So, for Ba2TeS (R-3m): which biaxial strain in the (0001) plane brings its band gap to 1.65 eV, to within 0.01 eV? We'll work it out with revTPSS, using VASP 6.6.1. All structures had already been relaxed with r2SCAN before these calculations. Keep in mind that the choices are -1.5, -0.75, 0, +0.75 and +1.5 %. We can't do a run at any other setting.

Starting at +1.5 %, we get 1.75 eV.

Here the first run already used the outermost setting and landed too high. With only one side left to try, we take 0 %, and the result is 1.65 eV.

So we're within the tolerance, and that ends the search.